You wanted to know which of the 11 crystals of four elements has an effective electron mass of 1.531 mₑ, within 0.060 mₑ. Since the effective electron mass has to be calculated for one candidate at a time, I ran them one after another with revPBE in GPAW. The geometries come from an earlier relaxation with r2SCAN, not from these calculations.

The table below lists the band gap of each candidate, taken from earlier calculations.

```
candidate,band gap (eV)
LaAl2Cu3O6 (C2/m),2.011
MgZnCd2Se4 (Imm2),1.168
ZrHf2GeO8 (Pmm2),4.046
ZrTi2GeO8 (Pm),2.997
Cs2NaYCl6 (Fm-3m),5.180
Tl6SiGeF14 (Cmmm),3.591
SrTl2PbI6 (C2/m),2.488
Zn3HgTeSe3 (Cm),0.540
Y3BiSe2O4 (Amm2),1.794
MgCdSeS (Pmm2),1.733
GeSnTeSe (R3m),0.450
```

Since earlier results for crystals of four elements show that a larger band gap mostly comes with a larger effective electron mass, I let this guide the choice.

1. For LaAl2Cu3O6, the first one I calculated, the result was 0.640 mₑ.
2. That is too low, so next I took a crystal with a larger band gap: ZrHf2GeO8, whose band gap is 4.046 eV. It gave 0.734 mₑ.
3. To bring the value up, the next candidate needed a larger band gap, so I took Cs2NaYCl6 (5.180 eV), which gave 1.573 mₑ.

That matches 1.531 mₑ, so this crystal is the one the search was after.